# Finding a target effective hole mass among crystals of space group P3m1 that contain selenium

Here we have 8 crystals of space group P3m1 that contain selenium. We want one whose effective hole mass is 0.518 mₑ, give or take 0.010 mₑ. The runs use r2SCAN in VASP, one candidate at a time. We did not relax the structures again. They had been relaxed with PBE before. The table shows the minimum direct gap for each candidate. These values come from earlier calculations.

| candidate | minimum direct gap (eV) |
|---|---|
| CaTiSeO2 | 1.621 |
| MgCdSeS | 1.694 |
| MgCd5Se3S3 | 1.292 |
| Zn2TeSe | 0.921 |
| ZnCdSe2 | 1.151 |
| YAgSe2 | 1.225 |
| Mg3Cd3SeS5 | 2.107 |
| Li3LaSeC | 2.030 |

For crystals of space group P3m1 that contain selenium, earlier results link minimum direct gap and effective hole mass. Where the minimum direct gap is larger, the effective hole mass is mostly larger too. This helps us pick candidates.

We begin with Li3LaSeC and obtain 1.230 mₑ. This is too high. So we pick a crystal with a smaller minimum direct gap: Zn2TeSe, with 0.921 eV. It gives 0.268 mₑ. Linear estimate puts the minimum direct gap at about 1.209 eV, so YAgSe2 (1.225 eV) is next. It gives 0.523 mₑ. With this crystal the search is complete.